For W3Mo5 (C2), the biaxial strain in the (001) plane yielding a volume per atom of 16.02 Å³ to within 0.04 Å³ is sought. r2SCAN calculations with VASP 6.6.1 are used for this purpose. The search was confined to the discrete settings -2.4, -1.2, 0, +1.2 and +2.4 %.

An initial run at 0 % yields 15.80 Å³.

+1.2 % was tried next, because the value so far was too low and stretching a crystal usually gives it more volume. It gave 16.01 Å³.

The tolerance is therefore satisfied, and the search was completed after two runs.